We searched for the biaxial strain in the (001) plane at which MnS (I-4m2) had a band gap of 1.08 eV, allowing a deviation of 0.01 eV. All runs used PBE in VASP. We restricted ourselves to -2.25, -1.5, -0.75 and 0 %, because no calculations could be carried out at any other setting.

We started at -2.25 % and got 1.02 eV.

We had started at one end of the range, and the result there was already too low. Because no setting lay further out on that side, the search could only continue in the other direction. The next run used -0.75 % and returned 1.08 eV. This was within the tolerance, so the search stopped here.